**Screening crystals that contain silicon by minimum direct gap**

To find a minimum direct gap of 5.7 eV, within 0.2 eV, among 11 crystals that contain silicon, we evaluate the candidates one at a time with LAK in VASP 6.6.1. The crystal structures rest on a relaxation with PBEsol, carried out before the present calculations. For every candidate, the mean atomic mass is available beforehand and appears in the table below.

| candidate | mean atomic mass (u) |
|---|---|
| SiO2 (I4/mmm) | 20.03 |
| Si3Ge (P3m1) | 39.22 |
| SiGeO4 (P2_1) | 27.45 |
| MgSiAs2 (I-42d) | 50.56 |
| ZrSiO4 (Cmmm) | 30.55 |
| SiO2 (P6_3/mmc) | 20.03 |
| Zr2HfSiO8 (Amm2) | 43.08 |
| ScInSi2O7 (C2) | 29.81 |
| Hf2SiSnO8 (I-4m2) | 52.65 |
| TiSiO4 (F-43m) | 23.32 |
| HfSiSn2O8 (P2/m) | 47.67 |

Among crystals that contain silicon, a higher mean atomic mass mostly goes with a smaller minimum direct gap, as earlier results show. The search uses this to pick candidates.

We begin with ZrSiO4 and obtain 2.2 eV.

Since the value is too low, the search moves to SiO2 (I4/mmm), whose mean atomic mass is lower at 20.03 u. Its result is 5.6 eV.

The search therefore ends with this crystal, after two runs.